### Minimum direct gap across crystals of space group P4/mmm and choice of a crystal with the wanted value

Which of 10 crystals of space group P4/mmm has a minimum direct gap of 1.8 eV, within 0.1 eV? To answer this, the minimum direct gap was calculated for one candidate at a time with RPBE in PySCF. Before these calculations, the structures had been relaxed with PBEsol. For each candidate, the known mean atomic mass is given in the following table.

| candidate | mean atomic mass (u) |
|---|---|
| Cs3I2Br | 122.07 |
| ScAlN2 | 24.99 |
| LiAgCl2 | 46.43 |
| Ca3BN3 | 24.72 |
| ZrTiSn2O6 | 47.25 |
| TiSnPb2O6 | 67.70 |
| HfTiPb2O6 | 73.68 |
| SrTi2PbO6 | 48.65 |
| BaTi2PbO6 | 53.63 |
| ZrHfSn2O6 | 60.31 |

For crystals of space group P4/mmm, earlier results indicate that the minimum direct gap is mostly larger where the mean atomic mass is higher. This relation was used to choose candidates. The search opens with Ca3BN3, whose minimum direct gap comes out at 0.8 eV. Since the value falls short, a candidate with a higher mean atomic mass comes next. That is ZrTiSn2O6 (47.25 u), which gives 1.2 eV. The linear estimate based on the last two results is a mean atomic mass of about 81.05 u. Of the candidates not yet calculated, HfTiPb2O6 (73.68 u) lies nearest and yields 2.3 eV. From a straight line through the two most recent results, the target corresponds to a mean atomic mass of roughly 61.67 u. The nearest remaining candidate, ZrHfSn2O6 (60.31 u), gives 1.8 eV. This crystal is therefore the one sought, and the search ends here.